We look for a volume per atom of 10.3 Å³, within 1.0 Å³, among 12 crystals of space group R-3m. One crystal is calculated at a time. The method is PBE, and the program is GPAW 26.7.0. The table below gives the known mean atomic mass of every candidate.

| candidate | mean atomic mass (u) |
|---|---|
| MgAu4S6 | 91 |
| Cs2BrF | 91 |
| TiTaB2 | 63 |
| HgSbSe2 | 120 |
| NaIn | 69 |
| Y2Al3Fe | 52 |
| Li4Zn2SnPb | 61 |
| Mg3Zn2O5 | 28 |
| NbMo2B6 | 39 |
| ZnCdTe2 | 108 |
| ZnPbS2 | 84 |
| K4ZnAs2 | 53 |

Among crystals of space group R-3m, a higher mean atomic mass usually goes with a larger volume per atom. The search uses this to pick the next candidate. The search starts with ZnPbS2. The result is 21.4 Å³. The last result is too high. A lower mean atomic mass should help, so K4ZnAs2 (53 u) is calculated. It gives 37.5 Å³. This goes against the rule of thumb. K4ZnAs2 moved the result away from the target. Factors other than the mean atomic mass play a part. Since the value is too high, Mg3Zn2O5 is tried next, having a lower mean atomic mass of 28 u. It yields 9.8 Å³. This matches the target of 10.3 Å³ within the tolerance. The search ends with this crystal.